r2SCAN+rVV10 calculations with VASP locate the strain along [11-20] under uniaxial stress giving SiC (P-6m2) a volume per atom of 13.65 Å³ (tolerance 0.02 Å³). The accessible settings are restricted to -3, -2, -1 and 0 %.

Starting at 0 % gives 13.96 Å³. The value is too high. Since stretching a crystal usually gives it more volume, the next setting is -1 %, which gives 13.87 Å³. The last two results, joined by a straight line, meet the target near -3.4 %. At -3 %, the closest available setting, the value is 13.66 Å³. This satisfies the tolerance, and the search is complete after three runs.